**Finding the strain along [0001] under uniaxial stress at which YFe3 (R-3m) reaches a target mean nearest-neighbour distance**

For YFe3 (R-3m), the aim is to find the strain along [0001] under uniaxial stress at which the mean nearest-neighbour distance comes to 2.5941 Å, within 0.0009 Å, using CHGNet 0.3.0 calculations in the chgnet package. Only the settings -0.75, 0, +0.75 and +1.5 % were available for the runs.

First, 0 % is tried, giving 2.5884 Å.

It is known that stretching a crystal usually moves its atoms apart. With the present value too low, the next run therefore uses +1.5 %, which yields 2.5998 Å.

Linear estimation from the last two runs gives about +0.75 %. Of the available settings, +0.75 % lies nearest, and it yields 2.5939 Å.

With this value inside the tolerance, the search is complete after three runs.